In this example we want to find the strain along [010] under uniaxial stress at which the uniaxial stress of MgHfSi2O7 (C2) comes to -5.0 GPa, within 0.5 GPa. We answer this with calculations using PBE in VASP 6.6.1. Only -3, -1.5, +1.5 and +3 % are available as settings for the runs, and any answer must be chosen from among them.

We begin with a first run at +3 %, which gives 4.8 GPa. With a value that is too high, we can use what physics tells us to pick the next setting. In this case more stretching needs more tensile stress, which points toward +1.5 %, and that setting gives 2.4 GPa. If we draw a straight line through the two most recent results, it meets the target near -3.1 %. We therefore run at -3 %, the closest available setting, and get -4.9 GPa. That result is close enough to the target, -5.0 GPa, and the search ends after three runs.